To find the biaxial strain in the (11-20) plane at which Ba2Ag2BiP (P-6m2) has an in-plane stress of -0.53 GPa (within 0.10 GPa), I ran PBEsol calculations in the unnamed code. We can run the calculations at -1.5, -0.75, +0.75 and +1.5 % and at no other setting.

A first calculation at +1.5 % returns 1.05 GPa. So far the value is too high. The next setting follows from the fact that more stretching needs more tensile stress, which points to +0.75 %. Its result is 0.55 GPa.

The straight line through the two most recent points crosses the target at about -0.87 %. Running at -0.75 %, the nearest option, gives -0.59 GPa. That is within the tolerance, so the search stops here.